Target: a density of 4.872 g/cm³ (within 0.010 g/cm³) for In6SbAs2P3 (P31m). The biaxial strain in the (0001) plane is varied and each setting is calculated with PBE in the unnamed code. Calculations are available only at -2, -1, 0, +1 and +2 %.

At 0 %, the starting point, the result is 5.020 g/cm³. The current result is too high, and stretching a crystal usually lowers its density. The search therefore moves to +1 %. This gives 4.946 g/cm³. Drawing a straight line through the last two runs puts the target near +2.0 %. The closest available setting is +2 %, which gives 4.873 g/cm³. This satisfies the tolerance. No more settings are tried.